At which strain along [0001] under uniaxial stress does Ti (hcp) have a mean nearest-neighbour distance of 2.8627 Å, within 0.0020 Å? We answer this question with PBEsol calculations in Quantum ESPRESSO. The calculations are possible at 0, +0.75, +1.5 and +2.25 % and at no other setting.

We begin with a run at +2.25 %, which gives 2.8760 Å. The current value is too high, and stretching a crystal usually moves its atoms apart. The next setting is therefore +0.75 %. It returns 2.8522 Å.

From a linear estimate based on the last two runs, we expect the target near +1.41 %. We run at +1.5 %, the closest available setting, and obtain 2.8640 Å. The result falls within the tolerance, so no further run is needed.